**Matching a target mean nearest-neighbour distance within crystals that contain nickel**

Which of 11 crystals that contain nickel reaches a mean nearest-neighbour distance of 2.538 Å, within 0.020 Å? MACE-MPA-0 calculations in MACE 0.3.16 test one candidate at a time.

Below, the mean atomic mass of each candidate, known in advance.

| candidate | mean atomic mass (u) |
|---|---|
| Ni3S4 (Fd-3m) | 43 |
| Al3NiIrRu (P4mm) | 72 |
| Ni2AuSn (P4/mmm) | 108 |
| NiRuSi4 (C2/m) | 45 |
| La2AlNiO6 (C2/m) | 46 |
| ScV2Ni2N5 (Cmmm) | 33 |
| Ni3CuAg2Sn2 (Pm) | 87 |
| CoNiPtSi6 (P3m1) | 53 |
| Ti3AlNi4 (Im-3m) | 51 |
| AlNiCu2 (F-43m) | 53 |
| NiCu2Ru (Pmm2) | 72 |

For crystals that contain nickel, earlier results suggest that the mean nearest-neighbour distance is mostly larger where the mean atomic mass is higher, so the choice follows the mean atomic mass.

First candidate: CoNiPtSi6, with a mean nearest-neighbour distance of 2.333 Å. To go up, the next choice is Al3NiIrRu, whose mean atomic mass of 72 u is higher. It gives 2.549 Å. This is the crystal that was wanted, and the search ends.